Matching a set change in volume per atom: survey of indium-doped crystals that contain fluorine

The task is to find which of 8 indium-doped crystals that contain fluorine has a change in volume per atom of 5.5 %, to within 0.2 %. The change in volume per atom is calculated for one candidate at a time with MACE-MPA-0 in MACE. The distance to the site's neighbours of each candidate is known from earlier calculations and is listed below.

| candidate | crystal structure | defect | mean distance to neighbours (Å) |
|---|---|---|---|
| CaPbF4 | R-3m | In-doped, −1% biaxial strain in the (0001) plane, cell of 24 atoms | 2.43 |
| CaCdF4 | R-3m | In-doped, cell of 24 atoms | 2.30 |
| Rb2KCrF6 | Fm-3m | In-doped, cell of 40 atoms | 2.10 |
| TiNF | I4_1md | In-doped, cell of 30 atoms | 2.17 |
| BaZnSbF | P4/nmm | In-doped, cell of 32 atoms | 2.90 |
| CaAlF5 | C2/c | In-doped, cell of 28 atoms | 2.09 |
| LaLuF6 | P2/m | In-doped, cell of 32 atoms | 2.32 |
| CdPtF6 | R-3 | In-doped, cell of 32 atoms | 2.10 |

Past results for indium-doped crystals that contain fluorine suggest that a larger distance to the site's neighbours mostly means a smaller change in volume per atom, and this is used to guide the search.

First candidate: In-doped CaPbF4, giving a change in volume per atom of −1.3 %. This is below the target, so a crystal with a smaller distance to the site's neighbours was chosen next: In-doped CaAlF5, whose distance to the site's neighbours is 2.09 Å. It gives 5.4 %. This crystal meets the requirement, and no further candidates need checking.